Tuning the formation energy of Bi3SbTe3S3 (Cm) through the share of S replaced by Se

Which share of S replaced by Se brings the formation energy of Bi3SbTe3S3 (Cm) to -0.2676 eV/atom, give or take 0.0005 eV/atom? The answer comes from PBE+D3(BJ) calculations in VASP. The data set covers 0, 33.3, 66.7 and 100 % and no intermediate settings.

Starting at 100 % gives a value of -0.2578 eV/atom.

Starting from an end of the range produced a value that was too high, so all remaining candidates lie on one side. Next in line is 33.3 %, with a result of -0.2673 eV/atom. This is within the tolerance, so the search ends here.